## Looking through crystals of space group P-4m2 that contain tin for a crystal of the right maximum zone-centre phonon frequency without LO shift

The task is to pick, from 10 crystals of space group P-4m2 that contain tin, a crystal whose maximum zone-centre phonon frequency without LO shift is 263.8 cm⁻¹, within 20.0 cm⁻¹. The maximum zone-centre phonon frequency without LO shift is computed with PBEsol in VASP 6.6.1, one candidate after another. Here is the volume per atom for each candidate, taken from earlier calculations:

```
candidate  volume per atom (Å³)
NbGe2Sn                    26.9
ZrHfSn2O8                  14.0
Si7Sn                      21.6
LiAgSnN2                   13.8
Si7Ge8Sn                   22.0
GeSn2Pb                    33.1
ZnSnTe2                    35.1
GeSnC2                     13.8
HgSnS2                     29.1
SiSn2Pb                    32.0
```

To choose the next candidate, it helps that for crystals of space group P-4m2 that contain tin a larger volume per atom has mostly gone with a lower maximum zone-centre phonon frequency without LO shift in earlier results.

For the first calculation I took Si7Ge8Sn. The result is 399.1 cm⁻¹. This is too high. Going to a larger volume per atom leads to HgSnS2, at 29.1 Å³, which gives 243.5 cm⁻¹. A straight line through the last two results puts the target at a volume per atom of about 28.2 Å³. Of the remaining candidates, NbGe2Sn is closest, at 26.9 Å³, and it gives 271.1 cm⁻¹. That is within tolerance, so this crystal is the answer to the search.